A target mean nearest-neighbour distance among crystals that contain iodine

Among 13 crystals that contain iodine, we look for one with a mean nearest-neighbour distance of 3.091 Å within 0.020 Å, calculating the mean nearest-neighbour distance with MACE-MPA-0 in MACE 0.3.16 for one candidate at a time. Each candidate comes with a known mean atomic mass, collected in the table below.

```
candidate,mean atomic mass (u)
Sr2Cu3I2O4 (I4/mmm),62
RbLi2I3 (Immm),80
CaZrPI (R3m),72
KLiSn4I10 (I422),112
Mn2PI (R-3m),67
Cs6IClO2 (P-6m2),99
Li4I3Br (Pm-3m),61
BaLi4Se2I2 (P4/mmm),64
AgPbI3 (Cmcm),139
Ca2IN (R-3m),55
SrBiIO2 (Cmcm),91
In3ICl2 (P-6m2),90
Rb6IClO2 (P4/mmm),71
```

Among crystals that contain iodine, a higher mean atomic mass mostly goes with a larger mean nearest-neighbour distance, according to earlier results. The search uses this to pick the next candidate.

We calculate Mn2PI first and obtain 2.576 Å. Since the result is too low, the next candidate has a higher mean atomic mass. We choose KLiSn4I10 (112 u) and obtain 3.102 Å. With this value within the tolerance, the search has found its crystal after two runs.